**Setting the volume per atom of Ni2Ge (P6_3/mmc) by adjusting the pressure**

Using PBEsol in VASP 6.6.1, we look for the pressure that brings the volume per atom of Ni2Ge (P6_3/mmc) to 11.12 Å³, within 0.02 Å³. The set of possible runs is fixed: 0, 1.5, 3, 4.5 and 6 GPa.

Starting at 0 GPa, the result is 11.43 Å³. The current value is too high. It is known that pressure lowers the volume per atom, so 3 GPa is the sensible next step. The run at 3 GPa gives 11.27 Å³. From a straight line through the last two runs, the target should lie near 5.8 GPa. A run at 6 GPa, the nearest setting on offer, gives 11.11 Å³. That is within the tolerance, and the search is complete.